### Worked exercise: finding the biaxial strain in the (001) plane that gives Cd2SeS (I2_12_12_1) a chosen in-plane stress

Our target is an in-plane stress of -0.45 GPa for Cd2SeS (I2_12_12_1), with a tolerance of 0.09 GPa. The quantity to vary is the biaxial strain in the (001) plane. Calculations are done with PBEsol in VASP 6.6.1. The calculations are limited to the settings -2, -1, +1 and +2 %.

We begin at +1 %. The result is 0.44 GPa.

We have a value that is too high. It is known that more stretching needs more tensile stress. That points the search toward -2 %. With -2 % we obtain -0.96 GPa.

We draw a straight line through the last two results. It meets the target near -0.9 %. We run at -1 %, the closest setting, and get -0.47 GPa.

The tolerance is met. The search took three runs.